Tuning the band gap of BeSe (zinc blende) through the biaxial strain in the (111) plane

The aim is to find the biaxial strain in the (111) plane at which the band gap of BeSe (zinc blende) reaches 2.38 eV within 0.01 eV. Each run uses PBEsol in Quantum ESPRESSO 7.5. Only the settings -3, -2, -1 and 0 % are available for calculation.

Run 1 is at 0 % and gives 2.46 eV.

A value that is too high at the end of the range leaves only one direction open. This was the case for the first run. The next run used -1 %. The calculation gave 2.38 eV. This is within the tolerance. The search is complete.